Using r2SCAN+D3(BJ) in VASP, we determined the biaxial strain in the (001) plane required for the in-plane stress of CuSn3O4 (P4mm) to equal -1.980 GPa within 0.400 GPa. Runs are available at -1.6, -0.8, +0.8 and +1.6 % and at no other settings.

An initial calculation at +1.6 % returned 3.348 GPa. It is known that more stretching needs more tensile stress. With the current value too high, the search moved to +0.8 %, where the result was 1.738 GPa. A linear estimate based on the last two runs places the target near -1.05 %. We therefore calculated at -0.8 %, the closest available setting, and obtained -1.854 GPa. The result is within the tolerance, and no further runs were needed. In total the search took three runs.